## Picking out one of the crystals that contain titanium by its formation energy

This search asks which of 10 crystals that contain titanium reaches a formation energy of -0.80 eV/atom, within 0.08 eV/atom. We use PBEsol in GPAW and calculate one candidate at a time.

The following table gives, for each candidate, the volume per atom found in earlier calculations.

```json
[
  {"candidate": "Hf2TiO6 (P-3m1)", "volume per atom (Å³)": 10.203},
  {"candidate": "TiW2 (I4/mmm)", "volume per atom (Å³)": 15.614},
  {"candidate": "TiTaSi2 (Cmmm)", "volume per atom (Å³)": 14.944},
  {"candidate": "TiNbCN (I-4m2)", "volume per atom (Å³)": 10.228},
  {"candidate": "ZrHfTi2Si4 (Pmmm)", "volume per atom (Å³)": 15.763},
  {"candidate": "TiCo (P4/nmm)", "volume per atom (Å³)": 13.041},
  {"candidate": "CaTiSnPbO6 (F-43m)", "volume per atom (Å³)": 12.475},
  {"candidate": "TiIrSi2 (Pmc2_1)", "volume per atom (Å³)": 13.967},
  {"candidate": "Ti8C5 (R-3m)", "volume per atom (Å³)": 12.086},
  {"candidate": "Ti2Ga2GeSn (P4mm)", "volume per atom (Å³)": 17.627}
]
```

A useful guide here comes from earlier results for crystals that contain titanium. In these, a larger volume per atom is mostly found together with a higher formation energy, and we chose candidates accordingly.

The calculation for Hf2TiO6, the first candidate, gives -3.27 eV/atom. Since we are below the target, we look for a larger volume per atom. For TiW2 it is 15.614 Å³, and the result is -0.05 eV/atom. If the result changes linearly with the volume per atom through the last two points, the target lies at about 14.354 Å³. We therefore take TiIrSi2, whose volume per atom of 13.967 Å³ is the closest left, and get -0.58 eV/atom. From a linear estimate based on the last two results, a volume per atom of about 13.283 Å³ should reach the target. The best match left is TiCo, at 13.041 Å³, which gives -0.16 eV/atom. The result for TiCo does not fit the rule of thumb, since it lies further from the target than before. More than the volume per atom must play a part, so we keep searching. We need to bring the value down, so the next crystal should have a smaller volume per atom. We pick Ti8C5 (12.086 Å³) and get -0.80 eV/atom. So this is the crystal that was sought, and the search ends at this point.